## Finding a minimum direct gap match among crystals of space group C2 that contain sulfur

Search across 9 crystals of space group C2 that contain sulfur. Target minimum direct gap: 1.618 eV ± 0.050 eV. Each candidate is run with HSE06 in VASP. Structures were relaxed beforehand with PBEsol. Known mean atomic mass for each candidate:

```
candidate	mean atomic mass (u)
Cu2B2Te3S	70.45
In2Ag2Te3S	107.53
SiSnS4	45.84
Al2Cu2Te3S	74.49
In2Au2Te3S	129.81
In2Cu2Te3S	96.45
Ga2Cu2Te3S	85.17
PtSn3Se2S6	75.13
TiSn3Se2S6	62.86
```

Earlier results for crystals of space group C2 that contain sulfur show that a higher mean atomic mass mostly comes with a smaller minimum direct gap. This guides the choice of candidate. Run 1, In2Au2Te3S: 0.646 eV. This lies below the target. A crystal with a lower mean atomic mass is tried next: In2Cu2Te3S, at 96.45 u. The result is 0.965 eV. The result is below target, so Cu2B2Te3S, with a lower mean atomic mass of 70.45 u, is next. It gives 1.599 eV. The result is close enough to 1.618 eV, so this crystal is the one. Search finished.